This entry records a search over shear strain between [110] and [001] for NiRuGe2 (P4/mmm). The target is a mean nearest-neighbour distance of 2.4954 Å, within 0.0050 Å, and each run is an r2SCAN calculation in GPAW 26.7.0. The available runs cover 0, +1.8, +3.6 and +5.4 % and nothing in between.

I start at 0 % and get 2.5569 Å. My first run used a setting at one end of the available range, and the value came out too high. That left only the settings on one side. I ran +1.8 % next, and it gave 2.5315 Å. The linear estimate from the last two points is +4.4 %. I take +3.6 % as the nearest available setting. It gives 2.5064 Å. Since the last step fell short, I continue to +5.4 % and get 2.4817 Å. I found no setting that works. +3.6 % and +5.4 % are neighbouring settings, and the target of 2.4954 Å lies between their results, but neither result is within the tolerance. The closer one is +3.6 %, at 2.5064 Å. A straight line between the two results reaches the target at about +4.4 %.